Using VASP with PBE, runs at several values of the strain along [001] under uniaxial stress are made until the density of RuOsAs4 (P2/m) is within 0.01 g/cm³ of 9.40 g/cm³. Runs are available only at the following settings: -1.5, -0.75, 0, +0.75 and +1.5 %.

Starting at -0.75 %, the calculation gives 9.49 g/cm³. At this point the value is too high. We know that stretching a crystal usually lowers its density. Following that, the next choice is 0 %, and the result is 9.45 g/cm³.

The last two runs, joined by a straight line, give an estimate of about +0.94 %. The next run therefore goes to +0.75 %, the nearest available setting, giving 9.40 g/cm³. That falls within the tolerance, which completes the search in three runs.

For reference, here are all the runs described above, in the order they were carried out.

```
strain (%)  density (g/cm³)
-0.75                  9.49
0                      9.45
0.75                   9.40
```